# Screening cadmium-doped crystals for a desired substitution energy

Among 14 cadmium-doped crystals, one with a substitution energy of 1.41 eV within 0.09 eV is sought. Candidates are calculated one after the other with PET-MAD-S 1.6 using UPET.

Values of the change in volume per atom, obtained in earlier calculations, are available for all candidates and are given below.

| candidate | crystal structure | defect | change in volume (%) |
|---|---|---|---|
| Li3Mg2 | P3m1 | Cd-doped, cell of 40 atoms | -1.555 |
| LiNi2P2 | I4/mmm | Cd-doped, cell of 25 atoms | 1.875 |
| ZnHgSe2 | P3m1 | Cd-doped, cell of 32 atoms | 1.468 |
| Au | bcc | Cd-doped, cell of 32 atoms | 0.291 |
| CsBi2 | cubic Laves | Cd-doped, cell of 24 atoms | -0.423 |
| LiCuO | I4/mmm | Cd-doped, cell of 36 atoms | 1.740 |
| Na3InO2 | Pmmm | Cd-doped, cell of 24 atoms | 0.740 |
| Al4GaP5 | R3m | Cd-doped, cell of 30 atoms | 1.607 |
| Sc2InN3 | P-3m1 | Cd-doped, cell of 48 atoms | 0.160 |
| InI | Cmcm | Cd-doped, cell of 28 atoms | -1.973 |
| PbTe | rock salt | Cd-doped, cell of 32 atoms | -1.259 |
| LaAlNi4 | P-6m2 | Cd-doped, cell of 36 atoms | 1.150 |
| Ga3InSb4 | P-43m | Cd-doped, cell of 32 atoms | 0.826 |
| InPt5P | P4/mmm | Cd-doped, cell of 28 atoms | -0.047 |

For cadmium-doped crystals, previous results suggest that the change in volume per atom and the substitution energy tend to rise together: those with a larger change in volume per atom mostly have a higher substitution energy. This serves as a guide in the present search. The search begins with Cd-doped Al4GaP5, for which the calculation gives 1.77 eV. To lower the result, a candidate with a smaller change in volume per atom is selected, namely Cd-doped LaAlNi4 (1.150 %). It yields 1.41 eV. With this result, the crystal sought has been found, the target of 1.41 eV having been met after two runs.